Target: minimum direct gap of 1.45 eV, within 0.10 eV, among 10 crystals of four elements. Method GLLB-SC, program GPAW, one candidate per run. Relaxation of the structures had been done with PBEsol in advance. The candidates are listed with their known mean atomic masses:

| candidate | mean atomic mass (u) |
|---|---|
| MgCd3Se2S2 (Cm) | 72.95 |
| HgPb5Te5S (Cm) | 158.89 |
| TaPb2AsO6 (Amm2) | 76.63 |
| Li2TaNbO6 (C2) | 38.37 |
| Cs2AgBiCl6 (Fm-3m) | 79.54 |
| ScAl2GaN4 (P-42m) | 28.08 |
| Zn2CdSe2S (P3m1) | 72.20 |
| ZnCd3Se2S2 (Cm) | 78.08 |
| GaCuSeS (Cc) | 61.08 |
| ZrSnPb2O6 (Pmm2) | 72.03 |

Among crystals of four elements, earlier results indicate that a higher mean atomic mass mostly goes with a smaller minimum direct gap. The choice of candidates was guided by this. Starting with GaCuSeS, a minimum direct gap of 1.60 eV is obtained. Since the result is too high, ZrSnPb2O6 follows, its mean atomic mass being higher at 72.03 u. It gives 4.27 eV. Contrary to expectation, ZrSnPb2O6 lies further from the target. So the mean atomic mass alone does not decide the outcome, and the search goes on. To bring the value down, HgPb5Te5S is calculated (mean atomic mass 158.89 u, higher): 1.40 eV. HgPb5Te5S meets the target with 1.40 eV, after three runs.